Suppose we want the minimum direct gap of BN (P6_3/mmc) to be 3.09 eV, give or take 0.02 eV. What biaxial strain in the (0001) plane is needed? Calculations with LDA, using SIESTA, will tell us. You cannot pick any setting you like, though. A run can be carried out at -2, -1, 0, +1 and +2 % only.

The first run, at 0 %, gives 3.18 eV. This is above the target. To see which way to move, we need a second run, so we try +1 % and get 3.10 eV. This is within the tolerance, so the search ends here.